The longitudinal speed of sound of SiC (zinc blende) as a function of the pressure

The aim here is to find the pressure at which SiC (zinc blende) has a longitudinal speed of sound of 12.242 km/s, to within 0.010 km/s, using PBEsol in Quantum ESPRESSO. Runs are only possible at the following settings: 0, 2, 4 and 8 GPa.

We start at 0 GPa, which gives 12.098 km/s. With the first run already at an end of the range and its value too low, there was just one direction left to go. Moving that way to 2 GPa gave 12.171 km/s. A linear estimate from the last two results puts the target near 3.9 GPa. We therefore run at 4 GPa, the closest available setting, and obtain 12.241 km/s. This meets the tolerance, and the search ends here, having taken three runs in total.

All runs mentioned above appear in the table below, arranged in the order in which they were performed.

| pressure (GPa) | longitudinal speed of sound (km/s) |
|---|---|
| 0 | 12.098 |
| 2 | 12.171 |
| 4 | 12.241 |